### Screening crystals that contain lead for a target minimum direct gap

We are given 13 crystals that contain lead and wish to find one whose minimum direct gap lies within 0.100 eV of 2.944 eV. The minimum direct gap is computed for a single candidate at a time, with HSE06 in the unnamed code. The crystal structures had been relaxed beforehand with r2SCAN.

For every candidate the mean atomic mass is known beforehand, as listed here.

```
candidate    structure  mean atomic mass (u)
SnPbSe2           R-3m                120.96
Pb3O4             Pbam                 97.94
ZrHfPb2O6       P4/mmm                 78.01
Pb4Te2SeS       P4/mmm                149.38
ZnSn2Pb3Te6       C2/m                140.83
Cd4PbSe5          C2/m                105.17
Ba2TiPbO6        Fm-3m                 62.57
SrZr2PbO6       P4/mmm                 57.33
MgCdPb2P4          I-4                 84.38
Cu2GePbS4          I-4                 66.90
Cd4PbS5           C2/m                 81.71
ZrTiPb2O6        Fm-3m                 64.95
ZnPbO3             R-3                 64.12
```

We are guided by earlier results for crystals that contain lead: within this group, a higher mean atomic mass mostly goes with a smaller minimum direct gap. The search opens with Cu2GePbS4, which gives 2.055 eV. Since the value is too low, we choose Ba2TiPbO6, with a lower mean atomic mass of 62.57 u, and obtain 2.996 eV. This is the crystal that meets the target of 2.944 eV, and we stop after two runs.